Question: at which pressure does the mean nearest-neighbour distance of TaVMoO8 (Cm) reach 1.793 Å, within 0.001 Å? Answered by calculations with PBEsol in VASP. Only the following settings are open for runs: 0, 2.5, 5, 7.5 and 10 GPa.

Run 1, at 0 GPa, gives 1.795 Å. Current value: too high. Since pressure usually brings the atoms closer together, the next setting is 2.5 GPa. Result: 1.793 Å. The target was 1.793 Å, and this result is within tolerance. Done.